Calculations with PBE, performed in CP2K 2026.2, are used to determine the biaxial strain in the (110) plane at which the mean nearest-neighbour distance of GeO2 (rutile) equals 1.9196 Å to within 0.0010 Å. Calculations are available only at the following settings: 0, +0.75, +1.5 and +2.25 %.

At 0 %, the initial calculation yields 1.9099 Å.

The result up to this point is too low. Given that stretching a crystal usually moves its atoms apart, the setting +0.75 % is examined next. It gives 1.9193 Å. This is within the tolerance around the target, and no further runs are needed. The search required two runs in total.